The aim is to find which of 8 crystals of three elements has a volume per atom of 9.9 Å³, within 0.6 Å³. The volume per atom is calculated for one candidate at a time with LDA in CP2K 2026.2. The mean atomic mass is already known for every candidate and is listed below.

| candidate | mean atomic mass (u) |
|---|---|
| Si3Ge5Pb2 (Imm2) | 86 |
| MgZnF4 (I4_1md) | 28 |
| GaInAs2 (R-3m) | 84 |
| Ga3AlAs4 (Cm) | 67 |
| NaMgSb (P4/nmm) | 56 |
| GaAgTe2 (I-42d) | 108 |
| TiSn4S10 (C2/m) | 56 |
| Al3B5N8 (P3m1) | 15 |

The choice is guided by earlier results for crystals of three elements: a larger volume per atom is mostly found where the mean atomic mass is higher.

MgZnF4 is calculated first and gives 11.0 Å³. Since the value is above the target, a crystal with a lower mean atomic mass is chosen next. This is Al3B5N8 (15 u), which gives 9.5 Å³. The value falls inside the tolerance. This is the crystal the search was for.